The search covers 10 crystals that contain tin and seeks a band gap of 2.3 eV, within 0.1 eV. The band gap of each candidate is calculated separately with r2SCAN in GPAW 26.7.0.

The formation energy of the candidates, as obtained in earlier calculations, is summarised in the following table.

| candidate | structure | formation energy (eV/atom) |
|---|---|---|
| Si2SnO6 | C2 | -2.444 |
| Zn5SnTe6 | P3m1 | -0.454 |
| Sc9InSn2B3 | P-3m1 | -0.653 |
| In2AuSn2Sb | R3m | -0.025 |
| SnSe2 | Fd-3m | -0.423 |
| HfTiSn2S8 | C2/m | -1.038 |
| ZrSnTe4 | Cmmm | -0.430 |
| SrCaSn2O6 | Fm-3m | -2.397 |
| K2SnAs2 | Ibam | -0.544 |
| Cs2SnBr3Cl3 | R3m | -1.690 |

Within crystals that contain tin, earlier results link a higher formation energy to a smaller value of band gap in most cases. The candidates are chosen accordingly.

The calculation for Si2SnO6, taken first, yields 4.2 eV. To bring the value down, the next candidate is HfTiSn2S8, with a higher formation energy of -1.038 eV/atom. Its result is 0.5 eV. A linear estimate from the last two results puts the target near a formation energy of -1.722 eV/atom. The nearest remaining candidate is Cs2SnBr3Cl3 (-1.690 eV/atom), which yields 2.3 eV. The crystal therefore meets the requirement, and no further candidate is examined.